## Pressure as a control parameter for the minimum direct gap of MgTe (wurtzite)

Calculations at the PBEsol level with Quantum ESPRESSO 7.5 were used to find the pressure for which the minimum direct gap of MgTe (wurtzite) equals 2.393 eV to within 0.020 eV. Runs can be performed only at the settings 0, 1, 2, 3 and 4 GPa, and no intermediate values are accessible.

The first calculation, performed at 2 GPa, yielded 2.608 eV.

A second run at 4 GPa was made to determine the direction, since the first value was too high. It yielded 2.800 eV.

Linear estimation from the last two runs gives approximately −0.2 GPa. The calculation was therefore performed at 0 GPa, the nearest setting available, and gave 2.387 eV.

The target of 2.393 eV is thus met within the tolerance, and the search was concluded after three runs.